Matching the lattice parameter b of GeSe (single layer) to a goal through the share of Ge replaced by Sn

At what share of Ge replaced by Sn does the lattice parameter b of GeSe (single layer) come to 4.2510 Å, within 0.0030 Å? Calculations with PBEsol in VASP answer this. The available settings are limited to 0, 25, 50, 75 and 100 %.

Starting at 25 %, the result is 4.1828 Å.

The result falls short of the target, but one point alone gives no direction. A second run at 75 % yields 4.2409 Å.

That moved toward the target without reaching it. The next run is further on, at 100 %, and gives 4.2492 Å.

The result falls within the tolerance, so the search is finished after three runs.